The task is to find the biaxial strain in the (11-20) plane at which InCuO2 (R-3m) has a density of 6.108 g/cm³, within 0.009 g/cm³. The runs use SevenNet-l3i5 in SevenNet. At settings other than -1.6, -0.8, 0, +0.8 and +1.6 %, no runs are possible.

To begin, 0 % is tried, giving 6.155 g/cm³.

The value so far is too high. Since stretching a crystal usually lowers its density, the next setting is +1.6 %, which gives 6.063 g/cm³.

By a linear estimate from the last two runs, the target lies near +0.82 %. The closest setting available, +0.8 %, gives 6.110 g/cm³.

The search therefore ends here, after three runs, with a result close enough to 6.108 g/cm³.